The question here was which of the 14 crystals that contain niobium reaches a density of states near the Fermi level of 0.51 states/eV per atom to within 0.03 states/eV per atom. I used SOGGA in VASP and calculated the candidates one after the other. For every candidate the mean atomic mass was known beforehand, as shown in the table.

```
candidate  structure  mean atomic mass (u)
Nb4CN2         I-4m2                  58.8
NbN          WC type                  53.5
NbCu6Mo       P4/mmm                  71.3
Ta2Nb2CN        P3m1                  95.6
ZrNb2CN2        Imm2                  52.8
Nb3Mo          Fm-3m                  93.7
TiNbCN          P4mm                  41.7
TaNb3          Fm-3m                 114.9
ZrNb3C4         Cmmm                  52.2
NbCo6Mo       P4/mmm                  67.8
Nb3W           Fm-3m                 115.6
Nb3B2         P4/mbm                  60.1
NbSi            Cmcm                  60.5
Nb3Ru          Fm-3m                  94.9
```

For crystals that contain niobium, earlier results suggest that the density of states near the Fermi level is mostly higher when the mean atomic mass is higher. I used this rule to pick candidates.

I started with TaNb3, which gave 1.42 states/eV per atom. To bring the result down, I went to NbN, which has a lower mean atomic mass (53.5 u). Its result was 0.12 states/eV per atom. I drew a straight line through my last two results, which reaches the target at a mean atomic mass of roughly 71.9 u. I therefore chose NbCu6Mo, whose mean atomic mass is 71.3 u, and got 0.42 states/eV per atom. Because the result was too low, I looked for a higher mean atomic mass and chose Nb3Mo at 93.7 u. I got 1.04 states/eV per atom. In the end, the search gave no crystal in the range I needed. My results and the search rule placed the wanted mean atomic mass between 71.3 u and 93.7 u, and none of the candidates still open to me has a value there. The nearest result I obtained belongs to NbCu6Mo, with 0.42 states/eV per atom.